## The elastic constant C33 of crystals of space group I4/m and the search for a target value

Among 10 crystals of space group I4/m, we looked for an elastic constant C33 of 137 GPa, within 10 GPa. The elastic constant C33 was computed with SevenNet-l3i5 in SevenNet 0.13.0 for one candidate at a time. Earlier calculations give the volume per atom of every candidate. These values are listed below.

\begin{tabular}{lr}
\hline
candidate & volume per atom (Å³) \\
\hline
Mg4VO5 & 9.9 \\
VW4N5 & 10.1 \\
HfNbPb2O6 & 14.0 \\
CoNi4 & 10.8 \\
Zr4CrN5 & 11.7 \\
Ba4CaO5 & 20.5 \\
Ba2HfPbO6 & 15.6 \\
Nb5Se4 & 19.2 \\
V4CrN5 & 8.8 \\
Co2NiPt12 & 14.9 \\
\hline
\end{tabular}

We guided the choice by a trend seen in earlier results for crystals of space group I4/m. Those with a larger volume per atom mostly show a lower elastic constant C33. We began with Co2NiPt12, which gives 310 GPa. To lower the result, we chose Ba4CaO5, whose volume per atom is larger (20.5 Å³). This gives 118 GPa. The linear estimate for the volume per atom is 19.9 Å³. Among those left, Nb5Se4 is closest, at 19.2 Å³. Its value is 131 GPa. It is therefore the crystal we were looking for. The search took three runs.